Using MACE 0.3.16 with MACE-MPA-0+D3(BJ), we go through 10 crystals that contain arsenic, one at a time, to find a formation energy of -2.6662 eV/atom within 0.1000 eV/atom. Earlier calculations give the mean nearest-neighbour distance of each candidate, listed below.

```
candidate     structure  mean nearest-neighbour distance (Å)
Hf2AsClO2          P2_1                               2.2436
SbAsTeSe2           R3m                               2.7857
SnPbAsP             R3m                               2.5896
Ti4Co4Sb3As       P-43m                               2.4773
In4Sb3As             Cm                               2.7404
Ga3AsN2          Cmc2_1                               2.0494
Be2SiGeAs2P2         P1                               2.1987
Hg2GeSnAs2P2         C2                               2.4409
SbAsTe2Se           R3m                               2.8844
Al3AsP2O12           C2                               1.6190
```

Earlier results for crystals that contain arsenic show that those with a larger mean nearest-neighbour distance mostly have a higher formation energy. We use this to guide the choice.

Our first calculation is for In4Sb3As, and it gives a formation energy of -0.0677 eV/atom.

Since the result is above the target, we pick a crystal with a smaller mean nearest-neighbour distance, namely Al3AsP2O12 (1.6190 Å). It gives -2.6144 eV/atom.

This is close enough, so the search ends with this crystal after two runs.